Target volume per atom of TiS (NiAs type): scan in biaxial strain in the (10-10) plane

Target: volume per atom of TiS (NiAs type) equal to 14.613 Å³ (tolerance 0.020 Å³). Varied: biaxial strain in the (10-10) plane. Method: r2SCAN, VASP 6.6.1. The data set contains runs at -2.4, -1.6, -0.8 and 0 % and at no other settings.

At -0.8 %, the first calculation yields 14.742 Å³. Value so far: too high. Physically, stretching a crystal usually gives it more volume. The search therefore moves to -1.6 %, with the result 14.624 Å³. That lies within the tolerance, so no further runs are made.